Calculations with rVV10 in Quantum ESPRESSO 7.5 are used to find the biaxial strain in the (010) plane at which the band gap of Si2GeN4 (Cc) comes to 3.085 eV, within 0.010 eV. The structures used here had been relaxed beforehand with PBE. The choice of setting is confined to -1, -0.5, 0, +0.5 and +1 %, as runs cannot be performed anywhere else.

A first run was made at 0 %, giving 3.041 eV.

The result is too low. Since one run does not show which way to go, a second run was made at -1 %, giving 3.112 eV.

Drawing a straight line through the last two results gives about -0.62 % for the target. At -0.5 %, the nearest setting available, 3.081 eV was found.

The tolerance is met, so the search is ended here.

All runs described above are listed below in the order in which they were carried out.

```
strain (%)  band gap (eV)
0                   3.041
-1                  3.112
-0.5                3.081
```